### Screening crystals of space group Im-3m for a specified Debye temperature

We look among 10 crystals of space group Im-3m for one whose Debye temperature equals 274.40 K to within 10.00 K. Each candidate in turn receives a PBEsol calculation in VASP. The following table gives, for every candidate, the mean nearest-neighbour distance known from earlier calculations.

```json
[
  {"candidate": "Ti4Fe3Re", "mean nearest-neighbour distance (Å)": 2.5691},
  {"candidate": "LiSc3Pd4", "mean nearest-neighbour distance (Å)": 2.7779},
  {"candidate": "Sc4CuRu3", "mean nearest-neighbour distance (Å)": 2.7499},
  {"candidate": "Li3ScPd4", "mean nearest-neighbour distance (Å)": 2.6309},
  {"candidate": "YSc3Ag4", "mean nearest-neighbour distance (Å)": 2.9757},
  {"candidate": "Al4Rh3Ir", "mean nearest-neighbour distance (Å)": 2.5783},
  {"candidate": "Nb7Au", "mean nearest-neighbour distance (Å)": 2.8195},
  {"candidate": "Y4Cd3Hg", "mean nearest-neighbour distance (Å)": 3.1876},
  {"candidate": "Al4Ni3Ru", "mean nearest-neighbour distance (Å)": 2.5074},
  {"candidate": "Cs4I3Br", "mean nearest-neighbour distance (Å)": 3.8602}
]
```

The choice of the next candidate follows a trend seen in earlier results for crystals of space group Im-3m: a larger mean nearest-neighbour distance mostly comes with a lower Debye temperature.

The first candidate is Ti4Fe3Re, and its Debye temperature comes out as 491.01 K. Since the result exceeds the target, the next candidate has a larger mean nearest-neighbour distance. We take Y4Cd3Hg (3.1876 Å) and find 221.87 K. Drawing a straight line through the two latest results, we expect the target at a mean nearest-neighbour distance of roughly 3.0669 Å. YSc3Ag4, with 2.9757 Å, lies nearest among the rest. It yields 268.50 K. With this crystal the search reaches its goal. It takes three runs in all.